# Finding the share of Au replaced by Pt that gives NbAu2 (P6/mmm) a chosen lattice parameter a

We want to find the share of Au replaced by Pt at which NbAu2 (P6/mmm) has a lattice parameter a of 4.6698 Å, within 0.0004 Å. To find it, we use calculations with PET-OMat-S, carried out in UPET. Calculations are available only at the following settings: 0, 3.12, 5.56 and 8.33 %.

A first run at 0 % yields 4.6752 Å. Since the first run already sat at one end of the range of settings and its value was too high, the remaining candidates all lie on one side of it. Of these, 3.12 % comes next, and it gives 4.6717 Å.

From a straight line through the two most recent results, the target lies at about 4.8 %. So the next run is at 5.56 %, the nearest available setting. It gives 4.6699 Å. That is close enough to 4.6698 Å, and the search stops after three runs.

The runs described above are set out in the next table, in the same order in which they were carried out.

```
share replaced (%)   a (Å)
0                   4.6752
3.12                4.6717
5.56                4.6699
```